**Finding a crystal with a set minimum direct gap among crystals of space group R3m**

I searched 10 crystals of space group R3m for one with a minimum direct gap of 1.67 eV, allowing 0.10 eV either way. The minimum direct gap of each candidate came from a separate HSE06 calculation in the unnamed plane-wave code. The crystal structures themselves had been relaxed beforehand with a different method, PBEsol. What we did know from the start is the mean atomic mass of each crystal:

```
candidate	mean atomic mass (u)
GaIn6P7	70
Al2SbP	52
MgAlInO4	33
MgZn4S5	45
Mg2Zn5Te6S	84
Zn5Se2S3	58
Cd5TeSeS3	86
Cs2TiBr3Cl3	73
Zn4HgTe2Se3	95
In2AsP	84
```

Among crystals of space group R3m, a higher mean atomic mass has mostly gone with a smaller minimum direct gap in earlier results. I used that to guide the choice. I started with Zn5Se2S3, which gives 2.74 eV. The value is too high. Going to a higher mean atomic mass leads to Cs2TiBr3Cl3 at 73 u, which gives 2.94 eV. The rule of thumb did not hold for Cs2TiBr3Cl3, whose value moved away from the target. The mean atomic mass is only part of the picture, and the search goes on. As the last result is too high, we pick Cd5TeSeS3, whose mean atomic mass of 86 u is higher, and find 0.70 eV. The value is too low. Going to a lower mean atomic mass leads to Mg2Zn5Te6S at 84 u, which gives 1.67 eV. This crystal is the answer, since its result is within the tolerance of the target.